The task is to find the biaxial strain in the (0001) plane at which AlGaSbAs (R3m) has a mean nearest-neighbour distance of 2.5435 Å. A result within 0.0030 Å counts. We use PET-MAD-S 1.6 in UPET. Keep in mind that we cannot pick any setting we like. Runs exist for -3, -1.5, 0, +1.5 and +3 % and nothing else.

We start at 0 %. The result is 2.5128 Å. Physics tells us that stretching a crystal usually moves its atoms apart. The value is too low, so we step to +1.5 %. The result is 2.5273 Å. A linear estimate gives about +3.2 %. We pick +3 %, the closest available setting. The run gives 2.5417 Å. That meets the tolerance. No further runs are needed.